Goal: find a crystal among 9 crystals of the CsCl type with a lattice parameter a of 3.1443 Å ± 0.0100 Å. Each candidate gets its own HISS run in the unnamed plane-wave code. For reference, the mean atomic mass of each candidate, known beforehand:

| candidate | mean atomic mass (u) |
|---|---|
| CuPd | 85 |
| CoNi | 59 |
| TaPd | 144 |
| GaCo | 64 |
| AlNi | 43 |
| AlRu | 64 |
| NiSn | 89 |
| FeCo | 57 |
| NiPt | 127 |

Among crystals of the CsCl type, a higher mean atomic mass has mostly gone with a larger lattice parameter a in earlier results, so the search uses that as a guide. The first run is for AlRu: 2.9627 Å. That's too low, so next is a crystal with a higher mean atomic mass: NiSn, at 89 u. It gives 3.1381 Å. So this crystal is the one, and no further candidates need checking.